## Ga4AsP3 (Amm2): the lattice parameter a as a function of the pressure

At which pressure does the lattice parameter a of Ga4AsP3 (Amm2) reach 3.85 Å, within 0.01 Å? Calculations with PBE in the unnamed plane-wave code are used to find out. Calculations are available only at 0, 1.5, 3 and 6 GPa.

A first calculation at 1.5 GPa yields 3.91 Å. The value so far is too high. Since pressure usually shortens the lattice parameters, the next setting is 6 GPa. It gives 3.85 Å. The target was 3.85 Å. This result is within the tolerance, so no further run is needed.